**Dependence of the maximum zone-centre phonon frequency without LO shift of Si (diamond) on biaxial strain in the (001) plane**

To locate the biaxial strain in the (001) plane that brings the maximum zone-centre phonon frequency without LO shift of Si (diamond) to 511.1 cm⁻¹ (tolerance 1.0 cm⁻¹), we carried out a series of PET-MAD-S 1.6 calculations with UPET. Calculations are available only at the following settings: -1, 0, +1 and +2 %.

The first setting, +1 %, gives a value of 505.6 cm⁻¹.

As the result lies below the target and a single run does not indicate which way to proceed, we tried 0 %, which gives 510.6 cm⁻¹.

The result is within the tolerance, so no further runs were required.